# Search among strontium-doped crystals for a target substitution energy

Among 12 strontium-doped crystals, I searched for one whose substitution energy equals -1.61 eV to within 0.10 eV, using SevenNet-0 calculations in SevenNet, one candidate at a time. Each candidate's distance to the site's neighbours was already available from earlier calculations. I list them here.

| candidate | crystal structure | defect | mean distance to neighbours (Å) |
|---|---|---|---|
| LiZnSb | Pmmn | Sr-doped, +0.5% biaxial strain in the (100) plane, cell of 24 atoms | 3.24 |
| La3Y | P6_3/mmc | Sr-doped, cell of 24 atoms | 3.83 |
| BaO2 | I4/mmm | Sr-doped, cell of 24 atoms | 2.73 |
| YTaO4 | P2/c | Sr-doped, cell of 24 atoms | 2.59 |
| Sc2Si2O7 | C2/m | Sr-doped, cell of 33 atoms | 2.55 |
| BaZr2PbO6 | Pmm2 | Sr-doped, cell of 40 atoms | 2.98 |
| La2Ti2O7 | Fd-3m | Sr-doped, cell of 44 atoms | 2.32 |
| CaNiH3 | cubic perovskite | Sr-doped, cell of 40 atoms | 2.56 |
| Ba5Si3 | P4/ncc | Sr-doped, cell of 32 atoms | 3.73 |
| YMgAg | P-62m | Sr-doped, cell of 27 atoms | 3.37 |
| BaSnO3 | cubic perovskite | Sr-doped, cell of 40 atoms | 2.92 |
| Cs2SnCl6 | Fm-3m | Sr-doped, cell of 36 atoms | 3.54 |

Among strontium-doped crystals, a larger distance to the site's neighbours has mostly gone with a lower substitution energy in earlier results, and I chose candidates accordingly.

The substitution energy of Sr-doped BaZr2PbO6, the first candidate, is 0.15 eV.

Since the result exceeds the target, the next candidate has a larger distance to the site's neighbours. I took Sr-doped Cs2SnCl6 (3.54 Å) and obtained -1.61 eV.

This crystal is therefore the one I was looking for.